Finding the biaxial strain in the (0001) plane that gives Te (P3_121) a chosen band gap

The task: find the biaxial strain in the (0001) plane at which Te (P3_121) has a band gap of 0.52 eV, to within 0.01 eV. We compute with G0W0@PBEsol in VASP. Before these calculations, PBE relaxes the crystal structures. Only -0.5, 0, +0.5 and +1 % are available as settings for the runs.

The search begins at 0 %, which gives 0.44 eV. This falls short of the target, and one point cannot tell the direction. A second run at −0.5 % gives 0.39 eV.

The last two runs, joined by a straight line, reach the target near +0.80 %. The run at +1 %, the nearest setting, returns 0.52 eV. That is close enough to the target 0.52 eV, and the search ends. It takes three runs in total.

The following table collects the runs in the sequence in which they are carried out.

```
strain (%),band gap (eV)
0,0.44
-0.5,0.39
1,0.52
```